**Al2O3 (R3m): the thickness of a film with (11-20) faces that gives a chosen mean nearest-neighbour distance**

At which thickness of a film with (11-20) faces does the mean nearest-neighbour distance of Al2O3 (R3m) reach 1.772 Å, within 0.002 Å? Calculations with r2SCAN in VASP answer this. Calculations can be done at 4.5, 6, 7.5 and 9.1 Å and at no other setting.

Starting at 9.1 Å, the result is 1.794 Å. A value that is too high at the outermost setting leaves a single direction open. The search therefore continues with 6 Å and obtains 1.772 Å. The result lies close enough to 1.772 Å, so the search stops after two runs.